## Finding the biaxial strain in the (0001) plane at which NbN (NiAs type) reaches a set mean nearest-neighbour distance

Using r2SCAN in the unnamed plane-wave code, runs at several settings of biaxial strain in the (0001) plane are made until the mean nearest-neighbour distance of NbN (NiAs type) lies within 0.0020 Å of 2.2210 Å. Only the following settings are available: -2.4, -1.2, 0, +1.2 and +2.4 %.

Starting at 0 %, the result is 2.2104 Å. The value so far is too low. Since stretching a crystal usually moves its atoms apart, the next setting is +2.4 %, which gives 2.2327 Å.

Drawing a straight line through the last two results puts the target at about +1.1 %, so +1.2 % is run next and gives 2.2214 Å. That result is close enough to the target of 2.2210 Å, and the search stops after three runs.